The question is which of 13 crystals of space group Fm-3m that contain fluorine reaches a shear modulus of 34.8 GPa within 2.0 GPa. Calculations with PET-MAD-S 1.6 in UPET 0.3.1 address one candidate at a time. Previously calculated formation energies of the candidates are as follows.

| candidate | formation energy (eV/atom) |
|---|---|
| Cs2SBrF6 | -2.0091 |
| K2MgZnF6 | -3.2320 |
| Cs2CdHgF6 | -2.4890 |
| K2CaMgF6 | -3.6622 |
| Cs2SnF6 | -3.0141 |
| CsKMg2F6 | -3.5212 |
| SrGeF6 | -3.3178 |
| Cs2MgZnF6 | -3.1246 |
| Cs2SrPbF6 | -3.2105 |
| YScF6 | -4.3464 |
| Cs2SeBrF6 | -2.0701 |
| In2SnF6 | -2.3224 |
| CaSiF6 | -3.7731 |

Guide for the choice: in earlier results on crystals of space group Fm-3m that contain fluorine, those with a higher formation energy mostly had a lower shear modulus.

Starting with In2SnF6, the calculation gives 7.8 GPa. Below target. K2CaMgF6, whose formation energy is lower at -3.6622 eV/atom, gives 31.8 GPa. Linear estimate: target at formation energy ≈ -3.8297 eV/atom. The closest remaining candidate, CaSiF6 at -3.7731 eV/atom, gives 28.2 GPa. The value for CaSiF6 departs from the target, against expectation from formation energy. Other factors matter. The search continues. A result that is too low calls for a lower formation energy. The candidate YScF6 has -4.3464 eV/atom. It yields 34.7 GPa. This crystal matches the target of 34.8 GPa. The search ends after four runs.